**Search for the biaxial strain in the (100) plane that sets the mean nearest-neighbour distance of AlB2N3 (I-4m2)**

Using PBEsol in Quantum ESPRESSO, runs at several settings of the biaxial strain in the (100) plane are made until the mean nearest-neighbour distance of AlB2N3 (I-4m2) lies within 0.001 Å of 1.634 Å. The available settings are limited to -1, -0.5, 0, +0.5 and +1 %.

At 0 %, the first run yields 1.645 Å.

Given that stretching a crystal usually moves its atoms apart and that the present value is too high, the next run uses −1 %. Its result is 1.634 Å. With this result inside the tolerance, the search is complete after two runs.